**Finding the pressure that gives Sr2ZrTiO6 (P4/mmm) its wanted lattice parameter a**

The task: find the pressure that gives Sr2ZrTiO6 (P4/mmm) a lattice parameter a of 4.016 Å, within 0.002 Å. We use PET-MAD-S 1.6 in UPET. The available runs use 0, 2, 4 and 6 GPa, and nothing lies in between.

The first run, at 6 GPa, gives 4.001 Å. So far the value is too low. We know that pressure usually shortens the lattice parameters. This points to 4 GPa as the next setting, and it yields 4.015 Å. This lies within the tolerance, so the search stops after two runs.